# Biaxial strain in the (010) plane as a control on the band gap of Al3Ga2InP6 (Pm)

Calculations with PBE in CP2K 2026.2 are used to determine the biaxial strain in the (010) plane at which Al3Ga2InP6 (Pm) has a band gap of 1.531 eV, to within 0.006 eV. Structural relaxation had been carried out beforehand with PBEsol, and these structures were used without change. Calculations are available only at the following settings: 0, +0.5, +1 and +1.5 %.

We begin at 0 %, where the calculation yields 1.560 eV. With the extreme setting already giving too high a value, the search can only proceed in one direction. The next run therefore uses +0.5 %, and the value it gives is 1.532 eV. This meets the target of 1.531 eV within the tolerance, which concludes the search after two runs.